In this exercise we ask at which strain along [0001] under uniaxial stress the transverse strain of ZnCdO2 (P3m1) reaches 0.82 %, within 0.08 %. We answer the question with PET-OMat-S+D3(BJ) calculations in UPET. The calculations in this exercise can only be run at the following settings: -2, -1, +1 and +2 %.

Our first run is at +1 %, and it comes out at -0.38 %. Since the value is too low and a crystal that is stretched in one direction usually shrinks across it, there is no need to test settings on the other side. The next run, at -2 %, produces 0.78 %. That is close enough to the target of 0.82 %, and the search stops after two runs.